Matching a target minimum direct gap across films that contain gallium

We search 8 films that contain gallium for one with a minimum direct gap of 1.632 eV, within 0.040 eV, and calculate each candidate in turn with LDA in VASP. Previous calculations supply the mean nearest-neighbour distance for all candidates. We list them here.

\begin{tabular}{lrrr}
\hline
candidate & crystal structure & film & mean nearest-neighbour distance (Å) \\
\hline
GaInAsP(11-20) & R3m & 8.1 Å & 2.408 \\
GaPO4(110) & C222\_1 & 9.7 Å & 1.586 \\
Ga2In2As3P(11-20) & R3m & 8.2 Å & 2.437 \\
GaAgO2(11-20) & P3m1 & 6.2 Å & 1.915 \\
GaAlP2(11-20) & P3m1 & 11.5 Å & 2.316 \\
GaIn2AsP2(010) & Imm2 & 12.2 Å & 2.417 \\
GaSb(110) & zinc blende & 8.6 Å & 2.614 \\
GaCuSe2(110) & I-42d & 3.9 Å & 2.320 \\
\hline
\end{tabular}

We choose candidates using a trend from earlier results for films that contain gallium: where the mean nearest-neighbour distance is larger, the minimum direct gap is mostly smaller. Our first calculation, for GaInAsP(11-20), yields 1.264 eV. Too low, so we pick GaAlP2(11-20), with a smaller mean nearest-neighbour distance of 2.316 Å, and get 1.655 eV. So this crystal is the one we look for, found after two runs.